# Volume per atom of Cd2TeO (P3m1) as a function of pressure

Using PBE in Quantum ESPRESSO 7.5, runs at several settings of the pressure are made until the volume per atom of Cd2TeO (P3m1) lies within 0.1 Å³ of 24.2 Å³. Calculations are available only at 0, 1, 2 and 4 GPa.

At 0 GPa, the first run yields 25.2 Å³. So far the value is too high. The next setting, 1 GPa, is chosen on the side indicated by the fact that pressure lowers the volume per atom, and it gives 24.7 Å³. The last two runs, joined by a straight line, point to about 2.0 GPa. At 2 GPa, the nearest available setting, the result is 24.2 Å³. The result lies within the tolerance, so the search stops here.

The following table collects every run described above, ordered as they were carried out.

```
pressure (GPa)  volume per atom (Å³)
0                               25.2
1                               24.7
2                               24.2
```